We want the biaxial strain in the (0001) plane at which AlSb (wurtzite) has a mean nearest-neighbour distance of 2.5922 Å, to within 0.0030 Å. To find it we run LDA in CP2K 2026.2 at several settings. The setup allows runs at -4.5, -3, -1.5 and 0 % and at nothing in between.

The first run, at 0 %, gives 2.6386 Å.

The value so far is too high. Since stretching a crystal usually moves its atoms apart, the next setting to try is -3 %, which gives 2.5914 Å.

The result lies within the tolerance, and we stop the search at this point.

If we interpolate between the runs, the setting for exactly 2.5922 Å comes out near -2.95 %.